Tuning the mean nearest-neighbour distance of HfV2SiC4 (P3m1) by pressure

Goal: find the pressure at which the mean nearest-neighbour distance of HfV2SiC4 (P3m1) reaches 1.933 Å, within 0.002 Å. Calculated with PBEsol in GPAW. We can compute at 0, 4, 8 and 16 GPa and at no other settings.

First run at 0 GPa: 1.945 Å. So far the value is too high. We know that pressure usually brings the atoms closer together. That points to 4 GPa, which gives 1.932 Å. The result is within the tolerance. The search is finished after two runs. Interpolation puts exactly 1.933 Å at roughly 3.69 GPa.